From 10 crystals that contain nitrogen, a crystal is to be identified whose transverse speed of sound is 3.3 km/s, within 0.1 km/s. The transverse speed of sound is obtained one candidate at a time from PET-MAD-S 1.6 calculations in UPET.

The table below lists the volume per atom of each candidate, as obtained in earlier calculations.

| candidate | structure | volume per atom (Å³) |
|---|---|---|
| Zr2HfTi2N5 | R-3m | 11.0 |
| GaIn2Sb2N | P3m1 | 25.9 |
| B4PN3 | P-43m | 7.4 |
| GaInAsN | Pm | 18.8 |
| Ba2Sn2N3F3 | Cm | 16.6 |
| InN | rock salt | 12.6 |
| Sc2AlIn3N6 | C2/m | 11.4 |
| Al2GaN3 | P3m1 | 10.7 |
| ZrHfTi2N4 | I-4m2 | 10.8 |
| Ge5SnN8 | R-3m | 10.5 |

Among crystals that contain nitrogen, the transverse speed of sound has in earlier results mostly fallen as the volume per atom rises, and the search is guided accordingly.

The first candidate is Ge5SnN8, whose transverse speed of sound comes out as 4.8 km/s. Since the value is too high, a candidate with a larger volume per atom is chosen, namely Ba2Sn2N3F3 (16.6 Å³). The calculation gives 2.7 km/s. As the value falls short of the target, the next candidate should have a smaller volume per atom. This is InN, at 12.6 Å³, which gives 3.5 km/s. Since the required volume per atom should lie between 12.6 Å³ and 16.6 Å³, as the results and the guiding rule indicate, and since no untried candidate has a volume per atom in that interval, the search closes without a result. The closest value found was InN's, 3.5 km/s.